Finding a target maximum zone-centre phonon frequency without LO shift among crystals of four elements

We search among 12 crystals of four elements for one whose maximum zone-centre phonon frequency without LO shift equals 343.8 cm⁻¹ to within 20.0 cm⁻¹. Each candidate is calculated in turn, using PBEsol in the unnamed plane-wave code. From earlier calculations, we know the volume per atom of each candidate. The values are collected in the table below.

| candidate | structure | volume per atom (Å³) |
|---|---|---|
| KSrTi2O6 | P4/mmm | 11.9 |
| Lu5Y2GaN8 | P4/mmm | 13.0 |
| Sr2ZrHfO6 | I4/m | 13.6 |
| Ti2NbMoN4 | Cmmm | 9.8 |
| NbVBC | R3m | 10.3 |
| Mg3Zn2CdTe6 | P31m | 31.6 |
| ZnCdHgTe3 | Imm2 | 32.1 |
| ZrTiIrMo | F-43m | 16.1 |
| Al2Cu2TeS3 | C2 | 20.0 |
| HfTiPb2O6 | Pmm2 | 13.4 |
| Ga3SbAsP | Cm | 23.5 |
| K3Ta2NbSe9 | P4/mmm | 25.7 |

Since earlier results for crystals of four elements show that a larger volume per atom mostly goes with a lower maximum zone-centre phonon frequency without LO shift, the volume per atom of each candidate serves as a guide in choosing which one to try. The first candidate is Lu5Y2GaN8, and its maximum zone-centre phonon frequency without LO shift comes out as 565.3 cm⁻¹. Because the last value is too high, the next candidate should have a larger volume per atom. Al2Cu2TeS3, at 20.0 Å³, is chosen and yields 420.6 cm⁻¹. Drawing a straight line through the two latest results, we expect the target near a volume per atom of 23.7 Å³. The closest remaining candidate is Ga3SbAsP (23.5 Å³), which yields 349.5 cm⁻¹. This crystal is therefore the one the search was looking for.